Among 9 crystals that contain sulfur, one with a band gap within 0.070 eV of 0.920 eV is sought. Calculations are performed with TASK in GPAW for a single candidate at a time. The geometries were taken from an earlier relaxation with r2SCAN. The candidates are listed below together with their mean atomic mass, which is known beforehand.

```
candidate        mean atomic mass (u)
LiGaS2 (I-42d)                     35
CdCu2SiS4 (I-4)                    49
In4TeS3 (P2_1)                     85
AlAsS4 (I-4)                       38
GaTl3S4 (I422)                    101
NaIrS2 (P-3m1)                     70
GaAsS4 (I-4)                       45
Cu2ZnSnS4 (I-4)                    55
InAsS4 (I-4)                       53
```

The choice of candidates is guided by earlier results for crystals that contain sulfur, in which a higher mean atomic mass mostly accompanies a smaller band gap.

The search begins with In4TeS3, which gives 1.958 eV.

Since the result is too high, the search moves to a higher mean atomic mass. The candidate GaTl3S4, whose mean atomic mass is 101 u, gives 0.924 eV.

Accordingly, this is the crystal sought, and the search is concluded.